Goal of this workflow: a uniaxial stress of 1.14 GPa (within 0.20 GPa) for VPt3Se8 (P-3m1), reached by adjusting the strain along [1-100] under uniaxial stress. Each run is a PBE+D3(BJ) calculation in GPAW. The set of settings that can be run is fixed to -2, -1, +1 and +2 %.

Our first setting is −1 %, which gives −1.03 GPa. Running +2 % next gives 2.11 GPa. This setting was chosen because the value was too low and more stretching needs more tensile stress. A straight line through the last two runs reaches the target at about +1.1 %. The nearest available setting is +1 %, which gives 1.04 GPa. Since the value is within the tolerance, the workflow stops at this point.